## Finding the share of Ta replaced by Hf that gives TaC (rock salt) a target density

The density of TaC (rock salt) should come to 12.959 g/cm³, within 0.080 g/cm³. I search over the share of Ta replaced by Hf, with PBEsol in VASP. I can only run the calculation at 0, 25, 50, 75 and 100 %.

At 75 % the result is 13.408 g/cm³. Too high. One run does not show which way to go, so I try 50 %. It gives 13.827 g/cm³.

Wrong direction. I go to the other side, 100 %. It gives 12.956 g/cm³. This result is within the tolerance, so no further runs are needed.